### Search over biaxial strain in the (100) plane for a set volume per atom of SnO2 (rutile)

SnO2 (rutile): which biaxial strain in the (100) plane gives a volume per atom of 12.194 Å³, to within 0.030 Å³? Calculations with HSE06 in the unnamed code should answer this. The available settings are -3, -1.5, 0, +1.5 and +3 %. No runs are possible between or beyond them.

First run at 0 %: 12.017 Å³. The result is too low, and stretching a crystal usually gives it more volume. Moved to +1.5 % accordingly, which gives 12.146 Å³. Still short of the target after the last step, so further in the same direction, to +3 %. Result: 12.271 Å³. Between +1.5 % and +3 % there is no further setting, and the target of 12.194 Å³ sits between them. Neither result is within tolerance. Nearest: +1.5 %, giving 12.146 Å³. Interpolating linearly gives about +2.1 %.